**Searching crystals that contain lanthanum for a target formation energy**

Which of 13 crystals that contain lanthanum reaches a formation energy of -0.436 eV/atom, within 0.100 eV/atom? We answer by computing candidates in turn with PBEsol in CP2K. For each candidate, the mean nearest-neighbour distance is known from previous calculations. These values are shown below.

```
candidate           mean nearest-neighbour distance (Å)
LaNbO4 (C2/c)                                     1.980
LaRh2Si2 (I4/mmm)                                 2.567
La2TiPbO6 (R-3)                                   2.106
NaLaHf2O6 (I-42m)                                 2.150
La2ScAlO6 (R-3)                                   2.034
KLaZr2O6 (P4/mmm)                                 2.219
LaAl2Ge2 (P-3m1)                                  2.689
La2LuY3O9 (P3m1)                                  2.307
LaIrPb3 (I4mm)                                    2.836
La5ScO9 (R3)                                      2.269
LaNbO4 (P-4m2)                                    2.161
NaLaTi2Se6 (Amm2)                                 2.554
LaScGa2O6 (P4/mmm)                                2.053
```

In earlier results for crystals that contain lanthanum, a larger mean nearest-neighbour distance usually accompanies a higher formation energy. Candidates are chosen with this in mind. The search begins with LaRh2Si2. Its formation energy is -1.075 eV/atom. The value lies below the target, so we move to a larger mean nearest-neighbour distance. LaAl2Ge2 has 2.689 Å and gives -0.462 eV/atom. This crystal is therefore the one sought, and the search ends.